**Searching films with (11-20) faces that contain antimony for a target density of states near the Fermi level**

I looked for a crystal among 13 films with (11-20) faces that contain antimony with a density of states near the Fermi level of 0.926 states/eV per atom, give or take 0.030 states/eV per atom. Each candidate was calculated in turn with PBEsol in VASP 6.6.1.

Earlier calculations already give the mean nearest-neighbour distance for all candidates. Here they are:

```
candidate	crystal structure	film	mean nearest-neighbour distance (Å)
GaBSbN(11-20)	R3m	5.2 Å	1.7771
PdPtSnSb(11-20)	P3m1	6.2 Å	2.6325
AlInSbAs(11-20)	R3m	7.8 Å	2.6460
MgSnSb2(11-20)	R3m	6.9 Å	2.7780
InBSbN(11-20)	P3m1	5.4 Å	1.8121
TiSbO3(11-20)	R3m	8.5 Å	1.9159
SrHfBiSb(11-20)	R3m	6.4 Å	2.9651
PtSb2(11-20)	P-3m1	5.9 Å	2.6358
Cr2SbTe(11-20)	P-6m2	8.0 Å	2.6600
SrHfSb2(11-20)	R-3m	6.3 Å	2.9427
SrMgCuSb2(11-20)	P3m1	4.4 Å	2.7053
TaGe2Sb(11-20)	R3m	7.3 Å	2.6373
InSb2P3(11-20)	P-6m2	9.2 Å	2.5007
```

Among films with (11-20) faces that contain antimony, a larger mean nearest-neighbour distance has mostly gone with a higher density of states near the Fermi level in earlier results, so I let that guide which candidate to try.

For InSb2P3(11-20), the first one I calculated, the density of states near the Fermi level is 0.317 states/eV per atom. That is too low, so next is a crystal with a larger mean nearest-neighbour distance: SrHfBiSb(11-20), with 2.9651 Å. It gives 0.936 states/eV per atom. This crystal is the match, and the search is finished after two runs.